The aim is to find the biaxial strain in the (0001) plane at which the minimum optical phonon frequency of LaGaO3 (R-3c) equals 59.1 cm⁻¹ to within 2.0 cm⁻¹. Calculations were performed with r2SCAN in the unnamed code. Within this data set, the setting takes the values 0, +1.2, +2.4 and +3.6 % only.

The initial calculation at 0 % yields 36.0 cm⁻¹. An end setting was used first and its value is too low. Only one side is left to search, and +1.2 % comes next, with 60.0 cm⁻¹. This is within the tolerance, and the search ends after two runs. The setting that would give exactly 59.1 cm⁻¹, interpolated between the runs, is about +1.16 %.